## Selecting a crystal from films that contain boron by its electron affinity

Which of 8 films that contain boron has an electron affinity of 3.93 eV, within 0.03 eV? The electron affinity is calculated for one candidate at a time with WC in GPAW 26.7.0. The calculations start from structures that were relaxed earlier with PBEsol.

Before the search begins, the band gap of each candidate is taken from earlier calculations and listed in the table that follows.

| candidate | crystal structure | film | band gap (eV) |
|---|---|---|---|
| GaBSbAs(11-20) | R3m | 7.7 Å | 0.558 |
| B3AsP2(110) | – | 10 Å, As at the surface | 0.432 |
| B3P2N(110) | – | 10 Å, N at the surface | 0.664 |
| B2CS(11-20) | R3m | 8.7 Å | 0.554 |
| AlBN2(11-20) | P3m1 | 7.1 Å | 2.507 |
| BN(110) | zinc blende | 7.6 Å | 2.365 |
| GaBSb2(11-20) | R3m | 8.0 Å | 0.369 |
| BP(110) | zinc blende | 8.0 Å | 0.531 |

For films that contain boron, earlier results indicate that the electron affinity is mostly smaller where the band gap is larger. The search uses this to decide which candidate to try.

1. The first crystal to be calculated is B3P2N(110), and the result is 4.25 eV.
2. Because the value is too high, the search turns to BN(110), which has a larger band gap (2.365 eV). The calculation gives 4.11 eV.
3. The last result exceeds the target, so AlBN2(11-20) is calculated next, with a larger band gap of 2.507 eV. It gives 2.49 eV.

The search over three runs did not find the crystal it was looking for. Based on the guiding rule and the values obtained, its band gap should lie between 2.365 eV and 2.507 eV. No untried candidate falls in this window. The value closest to the aim was 4.11 eV, for BN(110).